**Searching crystals that contain germanium for a set effective electron mass**

We searched 9 crystals that contain germanium for an effective electron mass of 0.330 mₑ within 0.010 mₑ, running revTPSS in VASP on one candidate at a time. Structural relaxation had been done separately, with PBEsol. From earlier calculations, the candidates had the following values of band gap:

\begin{tabular}{lr}
\hline
candidate & band gap (eV) \\
\hline
Sr4Ca4Ge3Sn (Pm) & 0.39 \\
Si2GeSnO8 (P3m1) & 2.86 \\
SiGe5N8 (I-4) & 2.36 \\
Sr4Ca4GeSn3 (Pm) & 0.30 \\
Si5GeN8 (I-4) & 3.74 \\
Ge3N4 (I-43d) & 1.99 \\
Si7Ge (R3m) & 0.48 \\
Si3Ge3N8 (R3) & 3.13 \\
Sr2Ca2GeSn (Pmn2\_1) & 0.34 \\
\hline
\end{tabular}

We relied on a trend seen earlier for crystals that contain germanium, where those with a larger band gap mostly also had a larger effective electron mass.

The first candidate was Sr2Ca2GeSn, with an effective electron mass of 0.213 mₑ. Too low: the next choice was Si7Ge, whose band gap was larger at 0.48 eV. The result was 0.260 mₑ. The result was below the target, so Ge3N4 came next, at a larger band gap of 1.99 eV. It gave 0.201 mₑ. The step to Ge3N4 led away from the target, against expectation, so the band gap did not tell the whole story. The search continued. Since the result was too low, we chose Si3Ge3N8, with a larger band gap of 3.13 eV. It gave 0.331 mₑ. This was the crystal being looked for, and the search ended there.